# Searching films that contain oxygen for a target net spin moment per atom

Among 10 films that contain oxygen, we look for a crystal whose net spin moment per atom equals 0.240 μB within 0.060 μB. Each candidate is calculated in turn with PBEsol in GPAW. The structures come from a prior relaxation with PBE. For each candidate, the density of states near the Fermi level is known from earlier calculations and appears in the table below.

```
candidate,crystal structure,film,DOS within 0.2 eV of the Fermi level (states/eV per atom)
MgCu2O3(010),Pmmn,9.5 Å,0.5
Mn2CdO3(110),–,"9 Å, Cd at the surface",0.6
FeNiCuO3(001),–,"13 Å, Cu at the surface",0.5
Fe2NiO3(001),–,"13 Å, Fe at the surface",0.7
Sr2CrO4(001),I4/mmm,12.7 Å,0.4
VO2(100),P4_2/mnm,11.5 Å,0.5
Ti3Nb3Se2O10(100),–,"10 Å, Se at the surface",0.5
TiRuO4(100),Cmmm,6.5 Å,0.6
MnO(110),–,"9 Å, Mn at the surface",0.6
Ti3Nb3S2O10(100),–,"10 Å, S at the surface",0.5
```

Among films that contain oxygen, a higher density of states near the Fermi level mostly goes with a larger net spin moment per atom in earlier results. We use this trend to choose the next candidate.

We start with MnO(110), whose net spin moment per atom comes out at 2.346 μB. Being above the target, this points to a crystal with a lower density of states near the Fermi level, and Sr2CrO4(001), at 0.4 states/eV per atom, yields 0.283 μB. This crystal is the one sought, and the search ends.